We want to find the volume per atom at which Zn (diamond) has a pressure of -0.1 GPa, within 0.1 GPa. The runs are done with revPBE, using the unnamed plane-wave code. We should keep in mind that runs can only be made at the following settings: 25.035, 26.078, 27.122, 28.164 and 29.208 Å³.

The first run, at 27.122 Å³, gives -0.7 GPa.

The value so far is too low. Since a smaller volume means a higher pressure, the next setting should lie on the side this indicates, and so we take 25.035 Å³, which gives 0.9 GPa.

If we draw a straight line through the last two points, it meets the target near 26.3 Å³. We take 26.078 Å³, the closest setting we have, and obtain 0.0 GPa.

The result is close enough to the target of -0.1 GPa, and no further runs are needed.